# Locating a crystal with a given change in volume per atom among bismuth-doped crystals

Which of 15 bismuth-doped crystals has a change in volume per atom of 6.183 %, to within 0.200 %? The change in volume per atom is calculated for one candidate at a time, with SevenNet-0+D3(BJ) in SevenNet. For each candidate the distance to the site's neighbours is known from earlier work, and the values are shown below.

```
candidate  crystal structure                                                               defect  mean distance to neighbours (Å)
Cd2SeS                    Pm                                           Bi-doped, cell of 32 atoms                             2.78
CaMgSi2O6               C2/c                                           Bi-doped, cell of 40 atoms                             2.35
SbTe                   P-3m1                                           Bi-doped, cell of 48 atoms                             3.14
SiS2                  P2_1/c                                           Bi-doped, cell of 36 atoms                             2.66
SiC                    I-4m2  Bi-doped, +0.5% biaxial strain in the (001) plane, cell of 32 atoms                             2.18
ZrHfSe3S                P3m1                                           Bi-doped, cell of 24 atoms                             2.99
SnSiO4                  Cmmm                                           Bi-doped, cell of 24 atoms                             2.19
MoS2                P6_3/mmc                                           Bi-doped, cell of 24 atoms                             2.74
CuInS2                 I-42d                                           Bi-doped, cell of 32 atoms                             2.68
Mg2SiSnN4                I-4                                           Bi-doped, cell of 32 atoms                             2.30
MoSe2               P6_3/mmc                                           Bi-doped, cell of 24 atoms                             2.74
MoTeSe                  Pmma                                           Bi-doped, cell of 24 atoms                             2.91
Ga3InTe4                P3m1                                           Bi-doped, cell of 32 atoms                             2.87
SiO2                  P3_221                                           Bi-doped, cell of 27 atoms                             2.12
TiSn2Se6               P-3m1                                           Bi-doped, cell of 36 atoms                             2.84
```

For bismuth-doped crystals, previous calculations suggest that as the distance to the site's neighbours rises, the change in volume per atom tends to fall. We choose the next candidate on that basis.

The search begins with Bi-doped SiS2, for which the result is 3.581 %. To bring the value up, we pick a crystal with a smaller distance to the site's neighbours: Bi-doped Mg2SiSnN4, at 2.30 Å. This gives 3.417 %. The rule of thumb fails here: Bi-doped Mg2SiSnN4 lies further from the target than before. The distance to the site's neighbours is not all that counts, and the search continues. To bring the value up, we pick a crystal with a smaller distance to the site's neighbours: Bi-doped SiO2, at 2.12 Å. This gives 6.296 %. As this falls within the tolerance, the search ends with this crystal, after three runs in total.